## Screening films with (11-20) faces for a target ionisation energy

Using PBE in VASP 6.6.1, I calculate the ionisation energy of 17 films with (11-20) faces one at a time until one reaches 3.31 eV within 0.10 eV.

The table gives the band gap of each candidate, taken from earlier calculations.

```
candidate           crystal structure             film  band gap (eV)
SrPbF4(11-20)                    R-3m            4.2 Å           5.18
SiGe(11-20)                     P-3m1  7.9 Å, H-capped           1.43
SiGe5(11-20)                     P3m1  6.1 Å, H-capped           1.26
BaCaGa4P4(11-20)                P-3m1            3.9 Å           0.71
YbTlSeS(11-20)                    R3m            8.4 Å           0.94
GeTe(11-20)                       R3m            8.5 Å           0.63
CaCd2As2(11-20)                 P-3m1            4.5 Å           1.06
Ge4SnTe4S(11-20)                  R3m            6.3 Å           0.67
Al3In2Sb5(11-20)                  R3m            4.5 Å           1.28
Al3GaSb4(11-20)                   R3m            4.4 Å           1.35
RbLuSO(11-20)                     R3m            3.7 Å           2.84
Al2GaIn2Sb5(11-20)                R3m            4.5 Å           1.17
GaInAsP(11-20)                    R3m           10.3 Å           0.94
Y2ScAlN4(11-20)                   R3m            4.9 Å           0.40
AlBPN(11-20)                     P3m1            6.3 Å           1.90
GaAlSb2(11-20)                   P3m1            4.4 Å           1.43
CsSbF6(11-20)                     R-3           12.2 Å           4.97
```

In earlier results for films with (11-20) faces, the ionisation energy was mostly higher when the band gap was larger. This guides the search.

For CaCd2As2(11-20), the first candidate, the ionisation energy comes out as 4.71 eV.

The result is above the target. Next is GeTe(11-20), with a smaller band gap of 0.63 eV, which gives 4.70 eV.

That is too high, so I take a crystal with a smaller band gap next: Y2ScAlN4(11-20), whose band gap is 0.40 eV. It gives 3.30 eV.

This crystal meets the target, and I end the search.